### Selection of films that contain aluminium by electron affinity

The task is to identify which of 8 films that contain aluminium has an electron affinity of 1.74 eV, within 0.07 eV. The electron affinity is calculated for one candidate at a time with PBE in ABINIT. The crystal structures used here had previously been relaxed with PBEsol. The table below lists the band gap of each candidate, as known from earlier calculations.

```
candidate       crystal structure                    film  band gap (eV)
AlH3(010)                    Pnnm                   3.7 Å           3.24
Al2O3(0001)                  R-3c                  10.8 Å           4.86
AlN(110)              zinc blende                   4.6 Å           1.62
AlP(110)              zinc blende                   5.8 Å           0.38
Al3InO6(0001)                   –  9 Å, In at the surface           2.11
Sc5AlN6(10-10)               P31m                   5.4 Å           0.93
Al2Si2O7(001)                C2/c                   4.4 Å           3.80
AlGa2P3(11-20)               P3m1                   3.9 Å           1.95
```

Within films that contain aluminium, earlier results show a smaller electron affinity for most of those with a larger band gap. This serves as a guide in choosing among the candidates.

The first candidate is Al2Si2O7(001), whose electron affinity comes out as 2.47 eV.

With the result too high, a candidate with a larger band gap is selected, namely Al2O3(0001) at 4.86 eV. It yields 1.70 eV.

This is the crystal that was sought, and the search ends.